Using the unnamed code with PBEsol, I searched for the pressure at which the density of TiWO5 (Pmn2_1) comes to 5.97 g/cm³, within 0.02 g/cm³. The settings we could run are 0, 5, 10 and 15 GPa. Nothing in between was computed.

At 0 GPa the result is 5.66 g/cm³.

Pressure raises the density. Given that the value is too low, 10 GPa is the sensible next setting, and it gives 5.98 g/cm³.

This one is inside the tolerance, and the search ends with two runs.